Search over strain along [001] under uniaxial stress for a wanted minimum optical phonon frequency of TiO2 (I4_1/amd)

The question was at which strain along [001] under uniaxial stress the minimum optical phonon frequency of TiO2 (I4_1/amd) reaches 116.12 cm⁻¹, within 0.50 cm⁻¹. It was answered by calculations with PET-MAD-S 1.6 in UPET. Runs can only be carried out at the following settings: -2.4, -1.2, 0, +1.2 and +2.4 %.

The search was started at 0 %, where 118.31 cm⁻¹ was obtained. Too high a value was obtained, and one run does not show which way to go. A second run at +1.2 % gave 120.41 cm⁻¹. A straight line through the last two results gives about -1.3 % for the target. The nearest available setting is -1.2 %, which gave 116.40 cm⁻¹. The target of 116.12 cm⁻¹ is met within the tolerance, so no further runs were needed.